This page tracks a search for the biaxial strain in the (11-20) plane that brings the mean nearest-neighbour distance of GeSn (R-3m) to 2.5537 Å within 0.0030 Å, with each run done in VASP at the PBEsol level. Because runs can only be done at -4.5, -3, -1.5 and 0 %, the question has to be settled at one of these settings.

Starting from -3 %, the result is 2.5689 Å. Our current value is too high. Physics points the way here: stretching a crystal usually moves its atoms apart. Following that, we moved to -4.5 % and obtained 2.5528 Å. With that, the result sits within the tolerance of the target, and the search closes after two runs. By interpolation between the runs, exactly 2.5537 Å corresponds to about -4.42 %.